The study searches 15 crystals that contain vanadium for one with a maximum atomic spin moment of 1.262 μB, within 0.050 μB. We compute the maximum atomic spin moment for one candidate after another, using LDA in SIESTA 5.4.2. We take the crystal structures as relaxed with rev-vdW-DF2 and do not relax them again. Earlier calculations give the density of states near the Fermi level of each candidate, as the table lists.

| candidate | structure | DOS within 0.2 eV of the Fermi level (states/eV per atom) |
|---|---|---|
| VWSeS3 | P3m1 | 0.43 |
| VSnSe2S2 | P-3m1 | 0.31 |
| HfVSe2S2 | P-3m1 | 0.33 |
| VS2 | P6_3/mmc | 1.02 |
| ZrVSe3S | P3m1 | 0.46 |
| TiVSe3S | P3m1 | 0.44 |
| ZrVSe2S2 | P-3m1 | 0.35 |
| V2Te3Se | P3m1 | 0.52 |
| VSnSe3S | P3m1 | 0.57 |
| VWSe3S | P3m1 | 0.58 |
| VMoTe4 | P-6m2 | 0.40 |
| VSe2 | R3m | 0.75 |
| NbVSe2S2 | P-3m1 | 0.68 |
| VWSe2S2 | P3m1 | 0.54 |
| VWTe3Se | P3m1 | 0.35 |

Earlier work on crystals that contain vanadium shows the maximum atomic spin moment mostly falling as the density of states near the Fermi level rises, so candidates with a higher density of states near the Fermi level are expected to have a smaller maximum atomic spin moment.

V2Te3Se comes first and gives 0.900 μB.

Since the value lies below the target, we choose a lower density of states near the Fermi level and calculate VWTe3Se (0.35 states/eV per atom), which gives 0.817 μB.

Against expectation from the density of states near the Fermi level, the value for VWTe3Se lies further from the target. We carry on with the search. Since the value lies below the target, we choose a lower density of states near the Fermi level and calculate VSnSe2S2 (0.31 states/eV per atom), which gives 1.229 μB.

That matches the target of 1.262 μB, and the search stops after three runs.